The goal is the biaxial strain in the (001) plane that brings the density of GaInSe2 (I222) to 5.43 g/cm³, with a tolerance of 0.01 g/cm³. The runs use r2SCAN in GPAW. We can run calculations only at -0.75, 0, +0.75 and +1.5 %.

We start at 0 % and obtain 5.48 g/cm³. Because stretching a crystal usually lowers its density, a result that is too high points to +1.5 % as the next setting. That run gives 5.38 g/cm³.

A straight line through the two latest results meets the target near +0.75 %, so the next run uses +0.75 % and returns 5.43 g/cm³. The target of 5.43 g/cm³ is met within the tolerance, so no further run is needed.